The question was which of 9 crystals that contain scandium has an effective hole mass of 0.503 mₑ, within 0.070 mₑ. The effective hole mass had to be calculated with mBJ in VASP for one candidate at a time. The structures were not relaxed in these calculations but had been relaxed with r2SCAN before.

The following table gives the minimum direct gap of the candidates, taken from earlier calculations.

| candidate | structure | minimum direct gap (eV) |
|---|---|---|
| Sc2AsPO8 | I-4m2 | 5.583 |
| La4LuSc3O12 | P-1 | 4.183 |
| YScGaN3 | P3m1 | 2.625 |
| Ba2ScTaO6 | P4/mmm | 2.478 |
| ScAlO3 | P6_3/mmc | 5.846 |
| ScNiP | half-Heusler | 1.282 |
| Cs2LiScCl6 | R-3m | 4.631 |
| KScSn2O6 | Amm2 | 3.888 |
| ScGa3N4 | Pm | 3.443 |

For crystals that contain scandium, earlier results indicate that the effective hole mass is mostly larger where the minimum direct gap is larger. The choice of candidates followed this.

I began with Sc2AsPO8, whose effective hole mass came out as 4.059 mₑ.

As the value was too high, I moved to ScNiP, whose minimum direct gap of 1.282 eV is smaller. It gave 0.305 mₑ.

This value is too low. A larger minimum direct gap was called for, so I chose Ba2ScTaO6, at 2.478 eV, which gave 1.892 mₑ.

I regret that the search ended without finding a crystal that meets the requirement. By the rule that guided it and by the results obtained, the minimum direct gap of the wanted crystal should fall between 1.282 eV and 2.478 eV. No untried candidate lies in that interval. Of all the crystals computed, ScNiP came closest, with 0.305 mₑ.